The target is a density of states near the Fermi level of 0.35 states/eV per atom with a tolerance of 0.02 states/eV per atom, among 8 crystals of space group P4/mmm that contain nitrogen. Calculations use PBE in VASP 6.6.1, one candidate at a time.

Each candidate's mean nearest-neighbour distance is already available from earlier calculations, as shown here.

```
candidate  mean nearest-neighbour distance (Å)
Ba3CaN2O                                2.5465
Sc2CN                                   2.2969
Zr3HfN4                                 2.2734
RuWN2                                   2.1337
Hf3NbN4                                 2.2210
Mg2Mn6CN                                2.0796
ZrHfN2                                  2.2814
Zn2Co6BN                                2.0106
```

Among crystals of space group P4/mmm that contain nitrogen, a larger mean nearest-neighbour distance has mostly gone with a lower density of states near the Fermi level in earlier results, and the search uses this. The first calculation, for Zn2Co6BN, gives a density of states near the Fermi level of 0.93 states/eV per atom. This is too high, so the next candidate has a larger mean nearest-neighbour distance: ZrHfN2, at 2.2814 Å. It gives 0.32 states/eV per atom. A straight line through the last two results puts the target at a mean nearest-neighbour distance of about 2.2681 Å. Of the remaining candidates, Zr3HfN4 comes nearest (2.2734 Å) and gives 0.32 states/eV per atom. The result lies below the target. A crystal with a smaller mean nearest-neighbour distance comes next, Hf3NbN4 (2.2210 Å), and gives 0.34 states/eV per atom. The result meets the target, so this crystal ends the search.